Here we search for the pressure that gives CsRbPb2I6 (P4/mmm) a band gap of 0.661 eV, to within 0.040 eV. The calculations are done with RPBE, using VASP. These calculations did not relax the structures themselves. The structures had already been relaxed with PBEsol. The settings available to us are limited to 0, 1.5, 3, 4.5 and 6 GPa, so the search has to stay within these values.

The first run, at 3 GPa, gives 0.843 eV.
So far the value is too high. To learn which way to move, we need a second point, and we take it at 6 GPa. The result is 0.574 eV.
The last two runs define a straight line, and that line reaches the target near 5.0 GPa. The closest setting on offer is 4.5 GPa. It gives 0.664 eV.
That result lies within the tolerance, and we can stop here. The search took three runs.